Which of 10 crystals that contain yttrium has a mean nearest-neighbour distance of 2.325 Å, within 0.050 Å? To answer this, candidates are calculated one after another using SevenNet-0 in SevenNet.

The table below lists the known mean atomic mass of each candidate.

| candidate | mean atomic mass (u) |
|---|---|
| LaYSc2O6 (R3) | 41.37 |
| Y2Zr3Al3 (Amm2) | 66.55 |
| YSi (CsCl type) | 58.50 |
| YPtSb (half-Heusler) | 135.25 |
| Y2CdS4 (spinel) | 59.78 |
| LaYTe2O2 (Aea2) | 85.84 |
| YbYAl2O6 (P-3m1) | 41.19 |
| LaY3O6 (P3m1) | 50.16 |
| YScIn (P3m1) | 82.89 |
| YPO4 (I4_1/amd) | 30.65 |

Earlier results for crystals that contain yttrium show that those with a higher mean atomic mass mostly have a larger mean nearest-neighbour distance, and this guides the choice of candidates.

First to be calculated is Y2CdS4, with a mean nearest-neighbour distance of 2.638 Å. Since the result is above the target, YbYAl2O6 is chosen next for its lower mean atomic mass of 41.19 u. Its result is 1.931 Å. A straight line through the two most recent results gives an estimated mean atomic mass of 51.55 u for the target. LaY3O6, whose mean atomic mass of 50.16 u is the nearest available, gives 2.327 Å. That matches the target of 2.325 Å to within tolerance, so this crystal is the one sought, found after three runs.